The aim is to find the biaxial strain in the (001) plane for which CoGe2 (Cmce) has a density of 8.107 g/cm³, with a tolerance of 0.008 g/cm³. Each run is a calculation with PET-MAD-S 1.6 in UPET. Results can be looked up for the settings -0.5, 0, +0.5 and +1 %, but not for any intermediate setting.

Starting at 0 %, we obtain 8.052 g/cm³. We know that stretching a crystal usually lowers its density. With the value too low, the next run uses −0.5 % and gives 8.105 g/cm³. This is within the tolerance, so the search stops here.